This entry seeks, among 10 films that contain oxygen, one with an ionisation energy of 5.890 eV, within 0.070 eV. The ionisation energy is calculated for one candidate at a time with PBEsol in Quantum ESPRESSO. Earlier calculations give the band gap of each candidate, as listed below.

| candidate | crystal structure | film | band gap (eV) |
|---|---|---|---|
| GaPN2O(010) | Cm | 13.2 Å | 2.872 |
| AlGaIn2O6(11-20) | R-3 | 5.3 Å | 1.562 |
| CsReO4(001) | I4_1/amd | 11.0 Å | 4.237 |
| ScAlMgO4(11-20) | R3m | 6.5 Å | 3.703 |
| NaNO2(100) | Imm2 | 7.1 Å | 2.392 |
| BeO(11-20) | wurtzite | 10.8 Å | 6.069 |
| La3Ga3Se2O7(100) | – | 8 Å, Se at the surface | 1.129 |
| ZrGeO4(101) | I4_1/a | 4.4 Å | 3.305 |
| ZnCdO2(010) | Pmc2_1 | 18.0 Å | 0.271 |
| CaLaAlO4(100) | I4mm | 5.6 Å | 2.177 |

Among films that contain oxygen, a larger band gap has mostly gone with a higher ionisation energy in earlier results, and the search uses this to choose.

1. A first calculation, for CsReO4(001), yields 7.454 eV.
2. Since the result exceeds the target, AlGaIn2O6(11-20) follows, its band gap being smaller at 1.562 eV. The result is 6.382 eV.
3. A straight line through the last two results puts the target at a band gap of about 0.334 eV. Of the remaining candidates, ZnCdO2(010) comes nearest (0.271 eV) and gives 5.599 eV.
4. On a straight line through the previous two results, the target falls at a band gap of about 0.751 eV. Next is La3Ga3Se2O7(100) (1.129 eV), giving 5.880 eV.

La3Ga3Se2O7(100) meets the target with 5.880 eV, after four runs.